# A search among crystals of three elements for a given shear modulus

Among 12 crystals of three elements, the target is a shear modulus of 26.4 GPa to within 2.0 GPa. Calculations use PET-OMat-S in UPET 0.3.1 and treat one candidate at a time.

Values of mean nearest-neighbour distance from earlier calculations are available for all candidates and are shown in the following table.

```json
[
  {"candidate": "LaPd2As2", "structure": "P4/mmm", "mean nearest-neighbour distance (Å)": 2.73},
  {"candidate": "AlCo2Mo", "structure": "Heusler", "mean nearest-neighbour distance (Å)": 2.55},
  {"candidate": "PdPtGe", "structure": "Pm", "mean nearest-neighbour distance (Å)": 2.53},
  {"candidate": "Al2Co2Cu3", "structure": "R3m", "mean nearest-neighbour distance (Å)": 2.53},
  {"candidate": "AlCuPt", "structure": "Imma", "mean nearest-neighbour distance (Å)": 2.54},
  {"candidate": "MgCd3Te4", "structure": "P-43m", "mean nearest-neighbour distance (Å)": 2.84},
  {"candidate": "MgCrN2", "structure": "P6_3/mmc", "mean nearest-neighbour distance (Å)": 2.03},
  {"candidate": "AlInSe3", "structure": "P6_3/mmc", "mean nearest-neighbour distance (Å)": 2.59},
  {"candidate": "NiCu6Pt", "structure": "Fm-3m", "mean nearest-neighbour distance (Å)": 2.59},
  {"candidate": "TiCrH", "structure": "Amm2", "mean nearest-neighbour distance (Å)": 1.84},
  {"candidate": "Fe2CoSn", "structure": "F-43m", "mean nearest-neighbour distance (Å)": 2.59},
  {"candidate": "ZrTiAs2", "structure": "P-6m2", "mean nearest-neighbour distance (Å)": 2.63}
]
```

Earlier results show a trend for crystals of three elements. Those whose mean nearest-neighbour distance is larger mostly have a lower shear modulus, and this guides the selection.

The search begins with MgCrN2, which gives 184.8 GPa. Above target, so the search moves to MgCd3Te4, with a larger mean nearest-neighbour distance (2.84 Å), and obtains 12.4 GPa. The last two results, on a straight line, place the target near a mean nearest-neighbour distance of 2.77 Å. We take LaPd2As2, the closest of the rest at 2.73 Å, and obtain 26.3 GPa. The search therefore ends: this is the crystal sought.